Among 9 crystals that contain zinc, which one has a band gap of 1.381 eV to within 0.090 eV? I find out by calculating candidates one by one with PBE+rVV10L, in VASP 6.6.1. The structures used here had been relaxed beforehand with r2SCAN, not with the method of the calculations themselves.

Each candidate's mean atomic mass is given below. These values are known before the search starts.

```
candidate	structure	mean atomic mass (u)
Zn3AlInO6	R3m	39.4
Zn3Sb2	Pn-3m	87.9
Ca5ZnO6	P-6m2	30.1
MgZnO2	R-3m	30.4
ZnSnO2	R-3m	54.0
ZnGeO2	R-3m	42.5
ScZn3InO6	R3m	41.1
Mg5ZnO6	P-6m2	23.6
ZnCd5O6	P-6m2	60.3
```

Earlier results for crystals that contain zinc show that those with a higher mean atomic mass mostly have a smaller band gap, and I use this to guide the choice.

I start with ZnCd5O6 and obtain 0.000 eV.

To bring the value up I take Zn3AlInO6, whose mean atomic mass of 39.4 u is lower. It yields 1.336 eV.

This is the crystal I was looking for.